# Finding a crystal with a given elastic constant C12 among crystals that contain calcium

We have 14 crystals that contain calcium. We want one with an elastic constant C12 of 35.2 GPa, give or take 2.0 GPa. Each candidate is calculated separately with PBEsol in Quantum ESPRESSO 7.5. Earlier calculations give the volume per atom of each candidate. The table below lists these values.

```
candidate	volume per atom (Å³)
CaAl2S4 (I-4)	22.0
Ca3SiN (Pm-3m)	21.3
Na3CaBiSe4 (P-43m)	31.3
Sr2CaSe3 (P-3m1)	28.1
SrCa2P2 (P-3m1)	27.7
Ca2PI (R-3m)	28.5
CaO (rock salt)	13.5
Ca6GeO8 (Fm-3m)	13.7
Ca4SbAsO (I4mm)	23.6
BaCaNb2O6 (Fm-3m)	13.1
Ca2FeH6 (Fm-3m)	9.2
Ca3AuN (Pm-3m)	21.6
CaCu2SnSe4 (I-42m)	25.2
Ca2AsI (R-3m)	29.8
```

Earlier work on crystals that contain calcium gives us a hint. If the volume per atom is larger, the elastic constant C12 is mostly lower. We follow this hint when choosing.

1. Let us begin with Ca3AuN. Its elastic constant C12 is 29.8 GPa.
2. The target is higher than this. We move to a crystal with a smaller volume per atom. That is Ca3SiN, at 21.3 Å³. The result is 36.7 GPa.

This crystal is the one we wanted. The search ends after two runs.